Find, with PBEsol in GPAW 26.7.0, the biaxial strain in the (001) plane that gives BaO2 (I4/mmm) a density of 5.97 g/cm³ within 0.02 g/cm³. Only the settings -2.4, -1.2, 0, +1.2 and +2.4 % are available for runs.

First, at 0 %, the result is 5.75 g/cm³.

Stretching a crystal usually lowers its density. With the value too low, the search moves to -2.4 %, which gives 5.97 g/cm³. This lies within the tolerance. Done after two runs.